BaTe (rock salt): setting the minimum direct gap by adjusting the pressure

You wanted to know what pressure brings the minimum direct gap of BaTe (rock salt) to 2.112 eV, give or take 0.010 eV. I ran PBEsol calculations in SIESTA 5.4.2 to find out. Bear in mind that the only settings available for runs are 0, 0.5, 1 and 2 GPa.

To begin with I did a run at 0 GPa and got 2.308 eV. The first run used a setting at one end of the range, and its result was too high. That leaves only the settings on one side, so I tried 0.5 GPa next, which gave 2.252 eV. Fitting a straight line to the last two runs points to about 1.75 GPa. The run at 2 GPa, as close to that as the settings allow, gave 2.107 eV. That falls within the tolerance, so no further runs were needed.